# Longitudinal speed of sound among crystals of space group I4/mmm

Target: a longitudinal speed of sound of 4.415 km/s, within 0.200 km/s. Candidates: 16 crystals of space group I4/mmm. Method: PET-OMAD-S in UPET, one calculation at a time.

Each candidate has a known volume per atom from earlier work. The values are these:

\begin{tabular}{lr}
\hline
candidate & volume per atom (Å³) \\
\hline
Ba2HgH6 & 14.31 \\
Pd8Mo & 14.51 \\
NbGe2 & 15.96 \\
HfTi2CN2 & 10.35 \\
Ti2Ag & 16.53 \\
Al4Ag3 & 16.25 \\
BaZn2Si2 & 19.81 \\
InAu2 & 18.69 \\
Sc2AlN3 & 10.33 \\
ScZn2 & 16.45 \\
Ca4Sb2O & 24.77 \\
Al3Ru2 & 13.43 \\
Nb8In & 18.01 \\
CrRe2MoO12 & 12.86 \\
NbPd3 & 14.98 \\
Ta8W & 17.42 \\
\hline
\end{tabular}

Earlier data on crystals of space group I4/mmm help here. Those with a larger volume per atom tend to have a lower longitudinal speed of sound. So the volume per atom points to the next candidate.

The first candidate is Al3Ru2. Its longitudinal speed of sound comes out at 6.628 km/s. Since the result is too high, the next candidate has a larger volume per atom. This is Nb8In, with 18.01 Å³. Its result: 4.471 km/s. That is close enough to 4.415 km/s. This crystal is the answer.